We searched for the biaxial strain in the (100) plane that brought the minimum direct gap of GaAlN2 (Pm) to 2.32 eV, within 0.03 eV, using PBEsol calculations performed with VASP 6.6.1. The grid of settings comprised -1.5, -0.75, 0, +0.75 and +1.5 % only.

A first calculation was made at −0.75 % and gave 2.47 eV. The value was too high. To establish which way to proceed, a second run was carried out at −1.5 %, with the result 2.55 eV. The straight line through the previous two runs crossed the target at about +0.66 %. At +0.75 %, the setting nearest to this, the value was 2.12 eV. A straight line through the last two runs reached the target at about −0.30 %. The nearest available setting was 0 %, which gave 2.33 eV. This agreed with the target of 2.32 eV within the tolerance, and no more runs were needed after four runs.